Tuning the formation energy of LaCu5 (P6/mmm) by share of Cu replaced by Pt

Calculations with r2SCAN, performed in GPAW 26.7.0, are used to determine the share of Cu replaced by Pt at which the formation energy of LaCu5 (P6/mmm) equals -0.6836 eV/atom to within 0.0300 eV/atom. Within this study, a crystal can be evaluated at 0, 40, 60, 80 and 100 % only.

A first calculation is made at 80 % and returns -0.7730 eV/atom.

The value is too low. Since one run alone does not indicate the direction, a further calculation is performed at 100 %. It yields -0.8195 eV/atom.

A straight line through the last two results reaches the target at about 42 %. The nearest available setting, 40 %, gives -0.5694 eV/atom.

Drawing a straight line through the two most recent points, one expects the target at roughly 67 %. The run at 60 %, the nearest available setting, gives -0.6980 eV/atom.

This is within the tolerance around the target, and no further runs are needed. The search required four runs in total.